The goal was to identify which of 14 crystals of space group Immm has a Grüneisen parameter of 2.342 to within 0.040. For this purpose, the Grüneisen parameter was calculated with PET-OMAD-S in UPET, one candidate after another.

The candidates and their formation energy, taken from earlier calculations, are summarised in the following table.

```
candidate  formation energy (eV/atom)
Rb6TeSe2                      −1.0255
Li9Bi2Sb                      −0.5981
TaPd2                         −0.5020
TiTa2C3                       −0.8355
VPt2                          −0.5692
Li9BiSb2                      −0.6284
Ca5Se4S                       −2.0808
Al8Ru3Os                      −0.6198
Rb6Te2Se                      −1.0028
ZrTi2C3                       −0.8648
Ba5Se4S                       −2.0426
ZrTa2C3                       −0.8215
NbPt2                         −0.7276
ZrHf2C3                       −0.9827
```

Among crystals of space group Immm, earlier results indicate that a higher formation energy is mostly accompanied by a larger Grüneisen parameter. This relation was used to select the next candidate. The initial calculation, for ZrTa2C3, gives 1.734. This is below the target, so we turned to a crystal with a higher formation energy, namely TaPd2 (−0.5020 eV/atom), which gives 2.320. This candidate is accordingly the crystal in question, which brought the search to an end.